# Band gap of YIn2N3 (Immm) as a function of biaxial strain in the (001) plane

The question is which biaxial strain in the (001) plane gives YIn2N3 (Immm) a band gap of 0.36 eV, allowing 0.01 eV. It is settled by PBE calculations in CP2K 2026.2. Runs exist for -0.8, 0, +0.8 and +1.6 % only.

At 0 %, the starting point, the result is 0.33 eV. This is too low. A single run does not show which way to go, so a second run is made at +1.6 %. It gives 0.24 eV. Drawing a straight line through the two latest results puts the target near -0.53 %. At -0.8 %, the nearest setting, the result is 0.36 eV. With that, the result lies within the tolerance, and the search stops after three runs.

The runs described above are listed below in the order in which they were made.

```
strain (%),band gap (eV)
0,0.33
1.6,0.24
-0.8,0.36
```